For NiRuWMo (Pmm2), we search for the strain along [010] under uniaxial stress that brings the transverse strain to -0.370 %, allowing a deviation of 0.050 %. All runs use PET-OMat-S in UPET 0.3.1. Only the following settings are available for runs: -1.6, -0.8, +0.8 and +1.6 %.

A first calculation at -0.8 % yields 0.242 %. At this stage the value is too high. Physics helps with the next step: a crystal that is stretched in one direction usually shrinks across it. We therefore choose +1.6 %, which gives -0.522 %. Drawing a straight line through the last two results, we expect the target near +1.12 %. We run at +0.8 %, the closest setting available, and obtain -0.283 %. We are left with two neighbouring settings, +0.8 % and +1.6 %, whose results bracket the target of -0.370 % without either falling within the tolerance. The closer result belongs to +0.8 %: -0.283 %. A straight line through both results meets the target at about +1.09 %.